# Setting the mean nearest-neighbour distance of K3TaNb2O9 (P4mm) through the strain along [110] under uniaxial stress

At what strain along [110] under uniaxial stress does the mean nearest-neighbour distance of K3TaNb2O9 (P4mm) reach 2.116 Å, to within 0.001 Å? This is answered with a series of PBEsol calculations in VASP 6.6.1. The workflow supports runs at the following settings only: 0, +1, +2 and +3 %.

We start at 0 %, which gives 2.111 Å. At this point the result is too low. It is known that stretching a crystal usually moves its atoms apart, so the search moves to +2 %, obtaining 2.122 Å.

A linear estimate from the last two results puts the target at roughly +0.9 %, so the next run is at +1 %. It gives 2.116 Å. The result is close enough to 2.116 Å, and the search stops here after three runs.